## The biaxial strain in the (001) plane at which ZnO2 (Pa-3) reaches a desired minimum optical phonon frequency

We look for the biaxial strain in the (001) plane that brings the minimum optical phonon frequency of ZnO2 (Pa-3) to 116.6 cm⁻¹, within 1.0 cm⁻¹, using r2SCAN calculations in the unnamed code. Each candidate setting must come from this list: -4.5, -3, -1.5 and 0 %.

The first run, at 0 %, gives 131.9 cm⁻¹.

No setting lies past the first one, and that first run gives a value that is too high. The search therefore turns to the remaining side and tries -3 %, which produces 116.9 cm⁻¹. This result lies close enough to the target of 116.6 cm⁻¹, and the search ends after two runs.